### Selecting from crystals that contain niobium by formation energy

Among 16 crystals that contain niobium, the aim is to find a crystal with a formation energy of -0.91 eV/atom, within 0.06 eV/atom. Each candidate is calculated in turn, using PET-OMAD-S in UPET.

Each candidate's volume per atom has been calculated before, and the table below summarizes these results.

```
candidate          volume per atom (Å³)
TiTaNbRu3 (Amm2)                  15.03
TaNbAl10 (R-3)                    15.90
TaNb5N6 (Pmm2)                    10.66
NbCu3Te4 (P-43m)                  25.31
NbW3 (P4/mmm)                     16.10
ZrNbN2 (C2/m)                     11.05
NbSnC2 (R3m)                      14.99
ZrNb2MoN4 (P-3m1)                 10.77
Nb3VN4 (P-6m2)                    10.14
ZrNb2RuN4 (P-6m2)                 10.59
NbW2CN2 (P3m1)                    10.40
TaNbP2 (C2)                       15.51
NbVCN (P-6m2)                     11.42
NbAl2Ru3 (P4/mmm)                 13.98
NbSi3Ge2C2 (Cmm2)                 15.49
Nb7V (P2/m)                       17.01
```

Since, among crystals that contain niobium, the formation energy has mostly been higher where the volume per atom is larger, the workflow takes this into account when choosing the next candidate.

Starting the search, NbW3 is calculated first and gives -0.03 eV/atom.

This is too high, so the next candidate should have a smaller volume per atom. The choice is ZrNb2RuN4, whose volume per atom is 10.59 Å³, and it gives -0.88 eV/atom.

With this value the crystal meets the requirement, and no further candidates need to be calculated.